# A search over biaxial strain in the (001) plane for a target density of Rh (fcc)

We determine the biaxial strain in the (001) plane for which the density of Rh (fcc) equals 13.239 g/cm³ within 0.020 g/cm³, and we do so by running AM05 calculations in VASP. Only the settings -3, -2, -1 and 0 % are open to us for calculations.

The search starts at 0 %, where the result is 12.791 g/cm³.

So far the result is too low. We know that stretching a crystal usually lowers its density. This points to -1 %, which yields 12.934 g/cm³.

The last two runs suggest, by a straight line, that the target lies at about -3.1 %. We therefore run at -3 %, the closest available choice, and get 13.226 g/cm³.

The search stops here, with three runs in total, because this value matches 13.239 g/cm³ closely enough.

To keep track of the steps, the table below sets out every run in the order in which it happens.

```
strain (%)  density (g/cm³)
0                    12.791
-1                   12.934
-3                   13.226
```